Our aim was to find a candidate among 12 crystals that contain antimony with a volume per atom within 0.9 Å³ of 19.6 Å³. The calculations were done one crystal at a time in MACE with MACE-MPA-0.

For every candidate the mean atomic mass is already known, and we list it here.

\begin{tabular}{lrr}
\hline
candidate & structure & mean atomic mass (u) \\
\hline
Ta3SbO10 & P4mm & 58.90 \\
FeSb & NiAs type & 88.80 \\
LaZn2SbO6 & R-3 & 48.74 \\
CaAg4Sb2 & R-3m & 102.15 \\
GaBSbP & P3m1 & 58.32 \\
LaAuBiSb & Pmm2 & 166.66 \\
CdSnSb2 & R3m & 118.66 \\
Li2PbSb2O7 & I4/mmm & 48.05 \\
K2TaSbO6 & P4/mmm & 47.69 \\
PrPd2Sb2 & I4/mmm & 119.45 \\
In6Sb5As & Cm & 114.39 \\
Al3GaSb4 & I-42m & 79.71 \\
\hline
\end{tabular}

Our choice was guided by earlier results for crystals that contain antimony, where those with a higher mean atomic mass mostly also have a larger volume per atom.

1. For In6Sb5As, our first candidate, we get a volume per atom of 35.0 Å³.
2. The result is too high. K2TaSbO6, with a mean atomic mass of 47.69 u, is a candidate with a lower mean atomic mass, and it gives 13.1 Å³.
3. A straight line through the last two results puts the target at a mean atomic mass of about 67.49 u. Of the candidates left, Ta3SbO10 comes nearest (58.90 u), and it gives 19.0 Å³.

Since this is within the tolerance of the target, we can stop here.